## The search for a given density of states near the Fermi level among crystals of space group Fmm2

Calculations with PBE in VASP 6.6.1 are used to find, among 13 crystals of space group Fmm2, a crystal with a density of states near the Fermi level of 0.358 states/eV per atom, within 0.030 states/eV per atom. The candidates are treated one at a time. The volume per atom of each candidate is known from earlier calculations and is listed in the following table.

```
candidate	volume per atom (Å³)
V5W3Ge	14.5
VWMoSi6	13.4
TaW2Mo2	16.4
Li2Ag2Sn2Sb3As	27.2
MnCoNi2B2	8.9
Cu2GeP2Cl2	21.1
Cu3AsP2Cl2	20.7
Fe3CoB2	8.9
TaWMo	16.6
AlIn3Bi2Sb2	29.7
W3Si5Ge	14.0
NiCuRu	12.6
Li2Au2Sn2Sb3As	26.7
```

In selecting candidates, use is made of the observation, based on earlier results for crystals of space group Fmm2, that a larger volume per atom is mostly associated with a lower density of states near the Fermi level.

As the first candidate, Cu3AsP2Cl2 is calculated, yielding a density of states near the Fermi level of 0.438 states/eV per atom.

To lower the result, a candidate with a larger volume per atom is selected, namely Cu2GeP2Cl2 (21.1 Å³). It yields 0.364 states/eV per atom.

Cu2GeP2Cl2 meets the target with 0.364 states/eV per atom, after two runs.